A crystal with a chosen effective hole mass among crystals of space group R-3m that contain oxygen

I ask which of 9 crystals of space group R-3m that contain oxygen has an effective hole mass of 1.6 mₑ, within 0.1 mₑ, and calculate the effective hole mass for one candidate at a time with mBJ in VASP. Before these calculations I relaxed the crystal structures with a different method, r2SCAN. The following table collects the minimum direct gaps of the candidates, taken from earlier calculations.

| candidate | minimum direct gap (eV) |
|---|---|
| Sr3Nb2O8 | 5.7 |
| Sr3As2O8 | 6.3 |
| MgHgO2 | 3.6 |
| Mg4Zn3O7 | 4.3 |
| CuAg7O4 | 0.6 |
| NaCoO2 | 4.1 |
| LiAg7O4 | 0.9 |
| InAg7O4 | 1.1 |
| NaAg7O4 | 1.1 |

For crystals of space group R-3m that contain oxygen, earlier results show that a larger effective hole mass mostly comes with a larger minimum direct gap. This guides my choice among the candidates.

The first candidate is NaAg7O4, and its effective hole mass comes out as 0.8 mₑ.

To bring the value up I take MgHgO2, whose minimum direct gap of 3.6 eV is larger. It yields 1.7 mₑ.

So this is the crystal the search was meant to find.